The question is at which strain along [010] under uniaxial stress the volume per atom of ZrTiSi4 (F222) reaches 15.68 Å³, within 0.02 Å³. I answer it with PBE calculations in SIESTA 5.4.2. I can run the calculations only at the following settings: -0.8, 0, +0.8 and +1.6 %.

I start at 0 %. The result is 15.58 Å³. The last run left the value too low. Given that stretching a crystal usually gives it more volume, the next setting should be +0.8 %. With it I get 15.69 Å³. This is close enough to 15.68 Å³, so no further run is needed.